We search 10 crystals that contain selenium for a maximum zone-centre phonon frequency without LO shift of 234 cm⁻¹, within 6 cm⁻¹. Each candidate needs its own calculation. These use PBE in VASP.

We start from known values. The table shows the mean nearest-neighbour distance of each candidate, taken from earlier calculations.

```
candidate           mean nearest-neighbour distance (Å)
MgCdSeS (Pmm2)                                    2.534
BePb2SeS2 (P3m1)                                  2.502
ZnCdTeSe (P3m1)                                   2.586
Cd4Te2SeS (Pm)                                    2.676
Ga2SeS2 (Imm2)                                    2.354
LaAgTeSe (P2_1/c)                                 2.784
Zr2HfTiSe8 (P-42m)                                2.597
Mg2CdSe3 (P-3m1)                                  2.780
Nb2Se5 (C2/m)                                     2.433
HgCdSe2 (R3m)                                     2.696
```

For crystals that contain selenium, earlier results link two properties. A larger mean nearest-neighbour distance mostly comes with a lower maximum zone-centre phonon frequency without LO shift. We pick candidates with this in mind. First comes BePb2SeS2. The calculated maximum zone-centre phonon frequency without LO shift is 384 cm⁻¹. Too high. We move to a larger mean nearest-neighbour distance and choose LaAgTeSe (2.784 Å). The result is 165 cm⁻¹. The last two results give a linear estimate. The target should lie at a mean nearest-neighbour distance of about 2.695 Å. Among those left, HgCdSe2 is closest at 2.696 Å. It yields 169 cm⁻¹. We are below the target. Next is ZnCdTeSe, with a smaller mean nearest-neighbour distance of 2.586 Å. Its result is 192 cm⁻¹. Too low. We move to a smaller mean nearest-neighbour distance and choose MgCdSeS (2.534 Å). The result is 318 cm⁻¹. Look at the range of mean nearest-neighbour distance that the search points to. It runs from 2.534 Å to 2.586 Å. This range follows from the results so far and from the rule that guided the search. None of the remaining candidates lies in it. Of all crystals tried in the five runs, ZnCdTeSe came nearest, at 192 cm⁻¹. So the search ends without finding the wanted crystal.